Starting from 10 crystals of space group P6_3/mmc, candidates were calculated one by one with PBE in VASP to find one with a volume per atom of 37.23 Å³, within 1.00 Å³.

Each candidate's mean atomic mass was known beforehand, as listed here.

| candidate | mean atomic mass (u) |
|---|---|
| V2In3Ir | 106.43 |
| Hf3Ni7C2 | 80.86 |
| Zr4AlC3 | 53.49 |
| NiAs | 66.81 |
| Ni2Mo | 71.11 |
| La | 138.91 |
| GaRu3 | 93.23 |
| LaNiAs | 90.84 |
| HgTe | 164.09 |
| Tl4Ni6B | 107.32 |

In earlier results for crystals of space group P6_3/mmc, those with a higher mean atomic mass mostly also had a larger volume per atom, and this trend guided the search.

First, Tl4Ni6B was calculated, giving 15.71 Å³. Being too low, this pointed to a crystal with a higher mean atomic mass. The choice was HgTe, with 164.09 u, and it gave 37.82 Å³. With this, the crystal matching 37.23 Å³ had been found, after two runs.